**Value of the pressure for a chosen mean nearest-neighbour distance in Mg2TiO4 (spinel)**

Calculations with PBE in VASP 6.6.1 are used to find the pressure that brings the mean nearest-neighbour distance of Mg2TiO4 (spinel) to 1.910 Å, within 0.002 Å. Calculations are available only at the following settings: 0, 2.5, 5, 7.5 and 10 GPa.

The first run, at 0 GPa, gives 1.926 Å.

It is known that pressure usually brings the atoms closer together. As the value is too high, the search moves to 5 GPa and obtains 1.910 Å. With this value inside the tolerance, the search is complete after two runs.